# Which of the crystals that contain nitrogen has the band gap we are after?

We have 12 crystals that contain nitrogen and want one whose band gap is 0.98 eV, give or take 0.10 eV. The band gap is calculated with VASP at the optB88-vdW level, one crystal at a time. These calculations start from crystal structures that had been relaxed with another method, namely r2SCAN.

Before we start, here is the mean atomic mass of each candidate, which is known in advance.

| candidate | structure | mean atomic mass (u) |
|---|---|---|
| LaZrNO2 | I2_12_12_1 | 55.2 |
| Al2AsN | Cm | 35.7 |
| GaAlN2 | Cm | 31.2 |
| ZrHfIn2N4 | Imma | 69.4 |
| WMoN2 | P6_3/mmc | 77.0 |
| AlIn3N4 | Cm | 53.4 |
| Ga3In2N5 | I-4m2 | 50.9 |
| ZrHfN2 | P-6m2 | 74.4 |
| Si3Ge2SnN8 | Cc | 32.9 |
| In6As5N | P31m | 89.8 |
| Sc2AlGaN4 | P3m1 | 30.3 |
| AlInB2N4 | Pm | 27.4 |

We can use earlier results for crystals that contain nitrogen here: those with a higher mean atomic mass mostly have a smaller band gap, so this guides the choice.

The search starts with Al2AsN, for which we obtain 0.00 eV.

Too low. Following the rule of thumb, we move to a lower mean atomic mass and try AlInB2N4 (27.4 u), which gives 0.94 eV.

That falls within the tolerance, so the search among the crystals is complete.